Search over 8 crystals of four elements for a mean nearest-neighbour distance of 2.08 Å, within 0.02 Å. One PET-OMat-S calculation per candidate, run in UPET. Each candidate's mean atomic mass is known in advance, as follows:

```
candidate    structure  mean atomic mass (u)
CdNiAg3Se4       P-43m                 90.07
Fe2Pt2SnSb         R3m                123.72
Sr2MgMoO6         I4/m                 39.15
HfTiSi8C10          Cm                 28.56
Ba4CaZr5O15       Cmmm                 51.42
Al3GaSb2As2       Fmm2                 68.00
GaInAg2S4          I-4                 66.07
MnFe2PdB2         Cmm2                 49.11
```

Earlier results for crystals of four elements show that those with a higher mean atomic mass mostly have a larger mean nearest-neighbour distance. This guides the choice of the next candidate. The search starts at Al3GaSb2As2, which gives a mean nearest-neighbour distance of 2.56 Å. The result is too high. Moving to a lower mean atomic mass, Sr2MgMoO6 at 39.15 u gives 2.08 Å. The result is close enough to 2.08 Å, and the search ends with this crystal.